### A target minimum direct gap among crystals that contain copper

Out of 13 crystals that contain copper, one is sought whose minimum direct gap equals 1.119 eV within 0.080 eV. The minimum direct gap is computed candidate by candidate with HSE06 in the unnamed plane-wave code.

For each candidate, earlier calculations provide the mean nearest-neighbour distance. They are summarised below.

| candidate | mean nearest-neighbour distance (Å) |
|---|---|
| Cu2HgGeTe4 (I-42m) | 2.6240 |
| CdCu2SnSe3S (Cm) | 2.4170 |
| ZnGaCuSe3 (Cm) | 2.4131 |
| ZnInCuSe3 (Cm) | 2.4674 |
| HfZnCu2Se4 (I-4) | 2.4699 |
| InCuTe2 (I-42d) | 2.6619 |
| ZnCuAgSiTe4 (I-4) | 2.5951 |
| Ga3CuAs2Se2 (P-4m2) | 2.4419 |
| In2Cu2Te3S (C2) | 2.4890 |
| Al2Cu2SeS3 (C2) | 2.2962 |
| AlGaCu2Se2S2 (C2) | 2.3238 |
| AlCu2BSe4 (I-4) | 2.2076 |
| ScAlCu2SeS3 (P1) | 2.3198 |

In crystals that contain copper, the minimum direct gap and the mean nearest-neighbour distance have mostly varied in opposite directions in earlier results. The search relies on this tendency when choosing candidates. The search starts with CdCu2SnSe3S, which gives 0.819 eV. This result is too low. A crystal with a smaller mean nearest-neighbour distance is taken next. This is ZnGaCuSe3, with a mean nearest-neighbour distance of 2.4131 Å, and it gives 1.171 eV. With this result the sought crystal is found. The search is complete.